Finding the thickness of a film with (110) faces that gives MgSiN2 (I-42d) a desired band gap

Calculations with PBEsol in Quantum ESPRESSO 7.5 are used to determine the thickness of a film with (110) faces at which MgSiN2 (I-42d) reaches a band gap of 2.664 eV, allowing a deviation of 0.030 eV. Calculations are available only at 4.9, 6.5, 8.1 and 9.8 Å, so the answer can be given only in terms of these settings.

The search begins at 4.9 Å, where the calculation yields 2.035 eV. The opening run used a setting at the limit of the range, and its value turned out to be too low. This left only one side of the range open, so the search moved on to 6.5 Å, where the value was 2.376 eV. The change went the right way without going far enough, so a run further along, at 8.1 Å, follows. It gives 2.544 eV. Since the step moved towards the target but did not reach it, the next run goes further in the same direction, to 9.8 Å, and returns 2.650 eV. This falls within the tolerance around the target of 2.664 eV, so the search closes after four runs.